The task here is to find the biaxial strain in the (001) plane that brings the strain normal to the plane of Cu2Sb (P4/nmm) to -0.684 %, with a tolerance of 0.100 %. The answer comes from calculations with PET-OMAD-S using UPET 0.3.1. Calculations are available only at the following settings: -1.5, -0.75, +0.75 and +1.5 %.

Our starting point is -1.5 %, which gives 1.496 %. The value so far is too high. Since a crystal that is stretched in a plane usually gets thinner across it, the next setting should lie on the side this indicates, so we try +0.75 %. It gives -0.710 %. The result lies within the tolerance, so no further runs are needed.